## Selection among crystals that contain bismuth by formation energy

The aim is to find, among 13 crystals that contain bismuth, a crystal whose formation energy equals -1.77 eV/atom to within 0.10 eV/atom. Candidates are evaluated successively by r2SCAN calculations with VASP 6.6.1. For each candidate, the mean nearest-neighbour distance has been determined in earlier calculations. These values are collected below.

```
candidate    structure  mean nearest-neighbour distance (Å)
GaInBiAs         P-4m2                               2.6380
Li7BiO6             R3                               1.9263
SnBi             I-4m2                               3.1833
TaBi2SbO8         P2/c                               1.9522
HfZnBi            Pmmn                               2.9383
Ta4Fe4Bi3Sb      P-43m                               2.5922
AuBi3            Fm-3m                               3.3061
TaNb2BiO10        Amm2                               1.8894
Bi2Cl5F         I4/mmm                               2.5400
CuAu2Bi        Heusler                               2.9353
Sr2Bi           I4/mmm                               3.4391
BiPO4             Cmcm                               1.6806
NaMgBi          P4/nmm                               3.0547
```

Earlier results for crystals that contain bismuth show that those with a larger mean nearest-neighbour distance mostly also have a higher formation energy. This tendency guides the choice of candidates. Calculation of the formation energy of AuBi3, the first candidate, gives 0.26 eV/atom. The value lies above the target. The next candidate, TaBi2SbO8, has a smaller mean nearest-neighbour distance of 1.9522 Å and gives -1.80 eV/atom. With this result, the desired crystal has been found after two runs in total.